This section looks for a crystal among 11 films with (110) faces that contain chlorine whose ionisation energy is 6.773 eV, within 0.070 eV. Candidates are calculated one after another with PBEsol in VASP. Each candidate's mean nearest-neighbour distance comes from earlier calculations and is shown in the following table.

```
candidate       crystal structure                     film  mean nearest-neighbour distance (Å)
Cu2Ag3Cl5(110)                  –  10 Å, Cu at the surface                               2.4486
KCl(110)                        –    9 Å, K at the surface                               3.0319
K2PtCl6(110)                Fm-3m                    3.4 Å                               2.4976
LiCl(110)                       –   7 Å, Li at the surface                               2.3648
RbK2Cl3(110)               I4/mmm                    9.5 Å                               3.1232
NaLiCl2(110)                    –   7 Å, Na at the surface                               2.5427
Li3ICl2(110)               I4/mmm                   13.7 Å                               2.5077
AgCl(110)               rock salt                    9.6 Å                               2.6566
Cs2HfCl6(110)               Fm-3m                   10.9 Å                               2.6803
CsTlICl(110)                 P4mm                   10.2 Å                               3.1329
Li2ClF(110)                P4/mmm                   16.5 Å                               2.0980
```

Guided by earlier results for films with (110) faces that contain chlorine, the search assumes that a larger mean nearest-neighbour distance mostly means a lower ionisation energy.

The first candidate is NaLiCl2(110), and its ionisation energy comes out as 6.008 eV. That is too low, so a crystal with a smaller mean nearest-neighbour distance comes next: Li2ClF(110), with 2.0980 Å. It gives 7.416 eV. Following a straight line through the previous two results, a mean nearest-neighbour distance of about 2.3011 Å should hit the target. The candidate nearest to that is LiCl(110) (2.3648 Å), giving 6.777 eV. That makes it the crystal sought, and the search stops after three runs.